We wish to know the pressure at which the volume per atom of Ta2N (P-3m1) comes to 12.33 Å³, give or take 0.05 Å³. Calculations with r2SCAN+rVV10, carried out in the unnamed plane-wave code, will settle the question. It should be borne in mind that the computations are limited to -2, -1, 0, 0.9, 2.1, 3, 4.5, 7, 15, 22.5, 30, 50, 75 and 100 GPa.

The first run, at 0 GPa, gives 13.26 Å³. It is known that pressure lowers the volume per atom. With the present result too high, that points us towards 2.1 GPa, and the calculation there gives 13.17 Å³. Drawing a straight line through the two most recent results, we expect the target near 21.70 GPa. We therefore run at 22.5 GPa, the closest setting to hand, and obtain 12.42 Å³. The direction was correct but the distance too small, so 30 GPa comes next, giving 12.19 Å³. No available setting meets the tolerance. The target, 12.33 Å³, falls between the results at the neighbouring settings 22.5 GPa and 30 GPa, and the nearer of them is 22.5 GPa, giving 12.42 Å³. Interpolating linearly between the two, we would reach the target at roughly 25.43 GPa.